The biaxial strain in the (001) plane at which GdScO3 (Pnma) reaches a chosen mean nearest-neighbour distance

At which biaxial strain in the (001) plane does the mean nearest-neighbour distance of GdScO3 (Pnma) reach 2.1377 Å, within 0.0007 Å? To answer this I ran calculations with rigid-ion Morse in LAMMPS 22 Jul 2025. As it stands, we can compute results at -1.5, -1, -0.5 and 0 % and at no other settings.

At 0 %, the first calculation gave 2.1442 Å. With the result too high, I relied on the fact that stretching a crystal usually moves its atoms apart. That points towards -0.5 %, which gave 2.1420 Å. The last two runs, joined by a straight line, suggest about -1.48 %. At -1.5 %, the nearest setting available, the result was 2.1362 Å. With the target between the values at -1.5 % and -0.5 %, I chose -1 % in between. It gave 2.1399 Å. The search ends without a suitable setting. Between the neighbouring settings -1.5 % and -1 %, the results enclose 2.1377 Å, yet both fall outside the tolerance. The nearest is -1.5 %, at 2.1362 Å, and linear interpolation places the target at roughly -1.30 %.